Tuning the lattice parameter a of Zn6WO8 (Fm-3m) by pressure

The question here is the pressure at which the lattice parameter a of Zn6WO8 (Fm-3m) comes to 8.5626 Å, within 0.0080 Å. It is answered by calculations with PET-OMAD-S in UPET 0.3.1. Calculations can be done at 0, 2, 4, 6 and 8 GPa and at no other setting.

Starting at 0 GPa, the result is 8.6545 Å. It is known that pressure usually shortens the lattice parameters. With the current value too high, the search continues at 4 GPa, which yields 8.5642 Å. This is within the tolerance, and the search ends.